Here the question was which of 15 crystals of three elements reaches an effective electron mass of 0.19 mₑ, to within 0.03 mₑ. The candidates were done one after another with LDA in PySCF. Before these calculations, the structures were relaxed with PBEsol, which is a different method from the one used for the values here.

We already have the band gap of each candidate from previous calculations. They are:

| candidate | structure | band gap (eV) |
|---|---|---|
| Al2AsP | P-4m2 | 1.28 |
| AlBN2 | P-4m2 | 2.99 |
| Ti2N2O | Cmc2_1 | 2.00 |
| Ca4SO3 | Pm-3m | 2.68 |
| BaHF | half-Heusler | 3.57 |
| Li3BiTe3 | R3c | 1.37 |
| Al4As3P | Pmm2 | 1.27 |
| LaTaO4 | P-4m2 | 2.23 |
| Ca4S3O | Pm-3m | 2.13 |
| Cd2SeS | R3m | 0.45 |
| In2SeS | Pmn2_1 | 0.48 |
| CaHfO3 | cubic perovskite | 3.47 |
| SrTiO3 | cubic perovskite | 1.73 |
| Li3BiSe3 | R3c | 1.95 |
| CsPbBr3 | cubic perovskite | 1.50 |

Earlier results for crystals of three elements show that those with a larger band gap mostly have a larger effective electron mass. That gives a sensible way to choose which candidate to try. For the first run I took Al2AsP, and the result is 0.34 mₑ. That is too high, so the next candidate should have a smaller band gap: Al4As3P, with a band gap of 1.27 eV. It gives 0.30 mₑ. This is more than the target, which points toward a smaller band gap. In2SeS, with 0.48 eV, gives 0.21 mₑ. That is close enough to 0.19 mₑ, so the search stops with this crystal.